# Finding a crystal with a set Young's modulus among crystals of space group P-6m2

We searched 12 crystals of space group P-6m2 for one with a Young's modulus of 202.8 GPa (within 20.0 GPa). Candidates were calculated one after another with PBEsol in the unnamed code.

The volume per atom of each candidate was already known from earlier calculations and is listed below.

```json
[
  {"candidate": "WP2", "volume per atom (Å³)": 16.2},
  {"candidate": "Sc2GaN3", "volume per atom (Å³)": 12.4},
  {"candidate": "Ba2Ag2BiAs", "volume per atom (Å³)": 29.4},
  {"candidate": "Ta3WN4", "volume per atom (Å³)": 10.5},
  {"candidate": "RbGe2AsBr2", "volume per atom (Å³)": 27.2},
  {"candidate": "TiTaAg2", "volume per atom (Å³)": 16.8},
  {"candidate": "BaAs", "volume per atom (Å³)": 34.8},
  {"candidate": "CuRu5", "volume per atom (Å³)": 13.1},
  {"candidate": "ScIn3C3", "volume per atom (Å³)": 17.5},
  {"candidate": "CdAgN", "volume per atom (Å³)": 17.7},
  {"candidate": "Ta2NbN3", "volume per atom (Å³)": 10.6},
  {"candidate": "Zr2TaNbN4", "volume per atom (Å³)": 11.0}
]
```

Earlier results for crystals of space group P-6m2 showed that those with a larger volume per atom mostly have a lower Young's modulus. This guided the choice of candidates.

First calculated was CdAgN, with a Young's modulus of 59.5 GPa. Since the result was too low, we chose Sc2GaN3, with a smaller volume per atom (12.4 Å³). Its result was 189.2 GPa. That matched the target of 202.8 GPa, and no further crystals were checked.